# Finding the right pressure for the lattice parameter b of GaSbTeS2 (Imm2)

Which pressure puts the lattice parameter b of GaSbTeS2 (Imm2) at 8.9029 Å, allowing 0.0002 Å either way? Runs with PET-OMAD-S in UPET provide the answer. Runs were possible at a fixed set of values, namely 0, 1, 2 and 3 GPa.

The search begins at 1 GPa, which gives 8.9034 Å. The result lies above the target. A second run, at 2 GPa, is needed to find the direction. It yields 8.9116 Å. The step took the value further from the target. So we try 0 GPa, on the opposite side. There the value is 8.9029 Å. This meets the target closely enough, and the search ends.